## Which share of Si replaced by Sn gives Si3Ge7 (Imm2) the right volume per atom

We want to find the share of Si replaced by Sn at which Si3Ge7 (Imm2) has a volume per atom of 21.893 Å³, give or take 0.200 Å³. To get there, we run PBEsol in GPAW 26.7.0. Keep in mind that the choices are 0, 33.3, 66.7 and 100 %. We can't do a run at any other setting.

First try: 33.3 %, which gives 23.368 Å³. That's too high, and from one run we can't tell which way to go, so we try 66.7 %. It gives 24.765 Å³.

That step took us further off, so we switch sides and try 0 %. It gives 22.025 Å³. So we're within the tolerance, and that ends the search.